To identify which of 8 point defects in crystals that contain silicon reaches a maximum gap near the Fermi level of 2.353 eV within 0.100 eV, the maximum gap near the Fermi level is calculated candidate by candidate with PBEsol as implemented in ABINIT. Earlier calculations provide the change in volume per atom for each candidate, as summarized below.

<table>
<tr><th>candidate</th><th>crystal structure</th><th>defect</th><th>change in volume (%)</th></tr>
<tr><td>SiGeN2O</td><td>Cm</td><td>25% S</td><td>16.7</td></tr>
<tr><td>SiC</td><td>P3m1</td><td>20% P</td><td>−1.6</td></tr>
<tr><td>SiC7</td><td>P-42m</td><td>As-doped, −1% biaxial strain in the (001) plane, cell of 32 atoms</td><td>0.7</td></tr>
<tr><td>SiO2</td><td>P6_322</td><td>Sn-doped, cell of 36 atoms</td><td>3.0</td></tr>
<tr><td>HfSiO4</td><td>F-43m</td><td>Ga-doped, cell of 24 atoms</td><td>4.3</td></tr>
<tr><td>Si3N4</td><td>I-43d</td><td>C-doped, cell of 28 atoms</td><td>1.2</td></tr>
<tr><td>TiSiC2</td><td>P3m1</td><td>V-doped, cell of 36 atoms</td><td>−0.6</td></tr>
<tr><td>TiSi5C6</td><td>P3m1</td><td>20% P</td><td>−0.5</td></tr>
</table>

Among point defects in crystals that contain silicon, a larger change in volume per atom has been found in earlier results to go mostly with a larger maximum gap near the Fermi level, and the selection was guided accordingly. A value of 0.958 eV is found for the first candidate, SiC with 20% P. The result lies below the target. Accordingly, Ga-doped HfSiO4, whose change in volume per atom of 4.3 % is larger, is calculated next and gives 4.658 eV. A linear estimate from the two most recent results suggests a change in volume per atom of roughly 0.6 %. The closest candidate left is As-doped SiC7, at 0.7 %, which yields 2.367 eV. The target of 2.353 eV is reached within the tolerance, and the search was completed after three runs with this crystal.